### A target maximum gap near the Fermi level among point defects in crystals that contain germanium

This search goes through 10 point defects in crystals that contain germanium to find one with a maximum gap near the Fermi level of 4.2 eV, within 0.1 eV. Candidates are calculated one by one with LDA, using VASP 6.6.1. Before choosing, we collect what is already known. Earlier calculations provide the distance to the site's neighbours for each candidate:

```
candidate   crystal structure                      defect  mean distance to neighbours (Å)
Ge2SiN4                    Pm   C-doped, cell of 28 atoms                            1.851
Zr2SiGeO8                 I-4   V-doped, cell of 24 atoms                            2.089
Si3Ge3N8                  P-6  Sb-doped, cell of 28 atoms                            2.032
SiGeO4                     Pc   B-doped, cell of 24 atoms                            1.449
GeSb2Te3Se                  –             12.5% Sn, sheet                            3.052
Mg2TiGeO6                  R3  Ta-doped, cell of 40 atoms                            1.990
GeSn3O8                  Immm  Sb-doped, cell of 24 atoms                            2.036
LuScTiGeO6                 R3  Zr-doped, cell of 40 atoms                            2.126
SiGeN2O                    Cc                    16.7% Al                            1.814
MgGeN2                 Pna2_1   O-doped, cell of 32 atoms                            2.003
```

The choice is guided by earlier results for point defects in crystals that contain germanium. In these, the crystals with a larger distance to the site's neighbours mostly have a smaller maximum gap near the Fermi level. The first calculation is for V-doped Zr2SiGeO8 and gives 1.7 eV. The result is below the target. The next choice is a crystal with a smaller distance to the site's neighbours: B-doped SiGeO4, at 1.449 Å. It gives 4.2 eV. This crystal meets the target of 4.2 eV within the tolerance. The search ends here, after two runs.